Selecting from crystals that contain oxygen by shear modulus

Calculations with PBEsol in VASP 6.6.1 are used to search 13 crystals that contain oxygen. The target is a shear modulus of 22.97 GPa, with a tolerance of 4.00 GPa. One candidate is calculated at a time.

We begin with known results. Earlier calculations provide the formation energy of each candidate, as listed below.

```
candidate,formation energy (eV/atom)
ScAlGaBiO6 (R3),-2.44
In3BiO6 (R3),-1.54
TiGe2O6 (C2),-2.15
Be4Se3O (P-43m),-1.06
SrO (zinc blende),-2.65
CdAgHCO3 (P-6m2),-0.74
BaSrZrTiO6 (Pmm2),-3.31
Sc2TaNbO8 (Immm),-3.19
SiGePb6O2 (P4/mmm),-0.14
Zn2SnO4 (spinel),-1.50
CaGe2PbO6 (Fm-3m),-1.88
KGaO2 (R-3m),-1.79
Sr2TiGeO6 (Fm-3m),-2.85
```

Among crystals that contain oxygen, a higher formation energy mostly goes with a lower shear modulus. We use this to guide the search.

The starting candidate is Zn2SnO4. The value obtained is 48.31 GPa. This is too high. The next candidate should have a higher formation energy. We take Be4Se3O, with a formation energy of -1.06 eV/atom. It gives 65.80 GPa. The rule of thumb fails for Be4Se3O. Its result lies further from the target. So the formation energy is only a partial guide, and the search continues. To lower the result, we choose a higher formation energy. The candidate SiGePb6O2 (-0.14 eV/atom) gives 22.23 GPa. The result matches the target of 22.97 GPa. This crystal is the one sought.